GaSb (wurtzite) and the pressure needed for a target change in volume per atom

We look for the pressure that brings the change in volume per atom of GaSb (wurtzite) to -6.443 %, within 0.200 %, using PBEsol calculations in the unnamed code. Only the settings 1, 2, 3 and 4 GPa are available for calculation.

A first calculation at 2 GPa yields -3.541 %. This exceeds the target. A second setting, 1 GPa, tells us more: it gives -1.897 %. A straight line through the last two runs reaches the target at about 3.8 GPa. The nearest available setting is 4 GPa, and it gives -6.429 %. This one is within the tolerance, and the search finishes.